The goal is a minimum optical phonon frequency of 52 cm⁻¹ for Pb2SeS (R-3m), within 1 cm⁻¹. The setting varied is the pressure. Calculations use PET-OMat-S in UPET. The available settings are limited to 0, 1.5, 3 and 4.5 GPa.

Run one uses 0 GPa. It yields 31 cm⁻¹.

With 1.5 GPa, the second run gives 52 cm⁻¹. It is chosen because the first run, made at the end of the range, gave a value that is too low. Only one side of the range was left to search. This value lies within the tolerance. The search is complete after two runs.